For CoSbS (Pmn2_1), we are looking for the biaxial strain in the (100) plane that gives a mean nearest-neighbour distance of 2.293 Å within 0.003 Å. Each run is a PBEsol calculation in VASP. We can carry out the calculations at -3, -2, -1 and 0 %, and at no other settings.

Starting from 0 %, we get 2.313 Å.
So far the result is too high. Since stretching a crystal usually moves its atoms apart, we moved to -1 % next, and that gave 2.294 Å.
This meets the target of 2.293 Å within the tolerance, and the search is finished.